Using LDA as run in CP2K, calculations are performed for SiGeSn2 (P-4m2) at several values of the pressure until its minimum optical phonon frequency lies within 1 cm⁻¹ of 49 cm⁻¹. Only the settings 0, 1.5, 3, 4.5 and 6 GPa are available for the runs.

At 4.5 GPa, the first run gives a value of 52 cm⁻¹. Because the result is too high and a single run cannot reveal the direction to take, a further calculation follows at 6 GPa. It gives 49 cm⁻¹. With this result the target of 49 cm⁻¹ is met within the tolerance, and the search ends.